The pressure is sought at which WSi2 (I4/mmm) has a lattice parameter c of 7.75 Å, within 0.01 Å, using calculations with rSCAN in VASP. Runs could be performed at 0, 5, 10 and 15 GPa and at no other settings.

A first calculation at 15 GPa gives 7.68 Å. The value so far is too low. Since pressure usually shortens the lattice parameters, the next setting is 10 GPa, which gives 7.72 Å. A linear estimate from the last two runs puts the target near 6.2 GPa. The closest setting available is 5 GPa, which gives 7.76 Å. This is close enough to the target, and three runs suffice.